Adjusting biaxial strain in the (0001) plane to reach a target density for InSe (P6_3/mmc)

PBE+D3(BJ) calculations in Quantum ESPRESSO are used to find the biaxial strain in the (0001) plane at which InSe (P6_3/mmc) has a density of 5.455 g/cm³, to within 0.007 g/cm³. The available settings are 0, +0.5, +1 and +1.5 %, and no runs can be made at other values.

Starting at 0 %, the result is 5.476 g/cm³. The last result is too high, and stretching a crystal usually lowers its density. The next run therefore uses +1 % and gives 5.405 g/cm³.

Drawing a straight line through the last two results gives about +0.30 %. +0.5 % is the nearest setting and yields 5.440 g/cm³. No setting meets the tolerance. The target of 5.455 g/cm³ lies between the results for 0 % and +0.5 %, two neighbouring settings, but neither is close enough. The closer one is +0.5 %, at 5.440 g/cm³. A straight line between the two results reaches 5.455 g/cm³ at about +0.29 %.